Our question is this: which pressure brings the density of Cu3Ag3SnSb (Pmm2) to 10.19 g/cm³, to within 0.06 g/cm³? To find out, we run calculations with PBEsol in VASP 6.6.1. The available settings are 0, 4, 8 and 16 GPa, and runs can only be done at these values.

Our first run is at 0 GPa. It gives 9.56 g/cm³. The value so far is too low. Since pressure raises the density, the next run uses 8 GPa, and it gives 10.19 g/cm³. This result is within the tolerance, and we are done after two runs.